We search for the shear strain between [1-100] and [11-20] that brings the band gap of Li2TaNbO6 (R3) to 3.414 eV within 0.004 eV, using PBEsol in VASP. Runs are available at 0, +1.5, +3 and +4.5 % and at no other setting.

The first run, at 0 %, gives 3.476 eV. The opening run at the edge of the range returns a value above the target. That leaves settings on one side only, and +3 % comes next, with a result of 3.413 eV. This is within the tolerance, so the search ends. Exactly 3.414 eV would follow, by interpolation between the runs, at about +2.95 %.